Finding the pressure that gives PbTe (rock salt) a chosen volume per atom

This section looks for the pressure that gives PbTe (rock salt) a volume per atom of 34.2 Å³, allowing a tolerance of 0.1 Å³. The calculations were carried out with PET-OMat-S in UPET 0.3.1. It should be said that runs could only be carried out at 0, 0.5, 1 and 1.5 GPa, and no intermediate settings were considered.

At 0 GPa, the first calculation gives 35.5 Å³. It is known that pressure lowers the volume per atom. As the result up to this point was too high, this pointed towards 0.5 GPa, which gave 35.0 Å³. A linear estimate from the last two runs puts the target at roughly 1.30 GPa, so the next run was at 1.5 GPa, the closest setting available. It gives 34.2 Å³. This is within the tolerance, so the search ended here.